# FeNi (P4/mmm): net spin moment per atom against thickness of a film with (110) faces

Question: at which thickness of a film with (110) faces does the net spin moment per atom of FeNi (P4/mmm) reach 1.71 μB, within 0.01 μB? Calculations with LDA in SIESTA 5.4.2 answer it. Before these calculations, the crystal structures had been relaxed with PBEsol. Settings are limited to 3.5, 5.2, 7 and 8.7 Å.

Starting at 7 Å gives 1.68 μB. The result is too low. To find the direction, a second run is made at 3.5 Å, which gives 1.78 μB. The results at 3.5 Å and 7 Å bracket the target. The next run, at 5.2 Å, gives 1.71 μB. This is within tolerance of the target, so the search ends.